# Value of biaxial strain in the (100) plane giving a required minimum direct gap for PbTiO3 (P4mm)

Runs with LDA in VASP determine at which biaxial strain in the (100) plane the minimum direct gap of PbTiO3 (P4mm) comes to 1.98 eV, within 0.01 eV. The settings open to calculation are 0, +1.2, +2.4 and +3.6 %, and no others.

The first run, at 0 %, gives 1.80 eV. Run one, at the limit of the range, gave too low a value, which leaves the settings on one side. Of these, +1.2 % is next and yields 1.89 eV. A straight line through the last two runs reaches the target at about +2.4 %. The nearest available setting, +2.4 %, gives 1.98 eV. That is close enough to the target, so the search stops here.